We look for a crystal among 12 crystals that contain molybdenum whose elastic constant C11 is 116.4 GPa, within 10.0 GPa. The elastic constant C11 is calculated with PET-OMat-S, using UPET, for one candidate after the other. The table below collects the formation energy of the candidates, taken from earlier calculations.

```
candidate            formation energy (eV/atom)
Al6CuRuMo (I4mm)                         −0.043
TiMoHN (R3m)                             −0.736
TiCoNiMo (F-43m)                         −0.055
NbMo5N6 (P-3m1)                          −0.559
Al4Ir2Ru2Mo (P3m1)                       −0.172
TiV2MoN4 (P3m1)                          −1.075
GaFeMo (I4mm)                            −0.070
Co4Mo4SiGe3 (P-43m)                      −0.088
Ta2NbMoP4 (P3m1)                         −0.864
CrMoCN (P-6m2)                           −0.268
TiMo2N3 (P-3m1)                          −0.834
HfFe2MoSb2 (R3m)                         −0.249
```

The choice of candidate is guided by earlier results for crystals that contain molybdenum, in which a higher formation energy mostly came with a lower elastic constant C11.

For Co4Mo4SiGe3, the first candidate, the calculated elastic constant C11 is 254.2 GPa. The value lies above the target. We therefore choose a crystal with a higher formation energy, namely Al6CuRuMo (−0.043 eV/atom), which gives 119.8 GPa. The search ends here, as this crystal matches what we were looking for.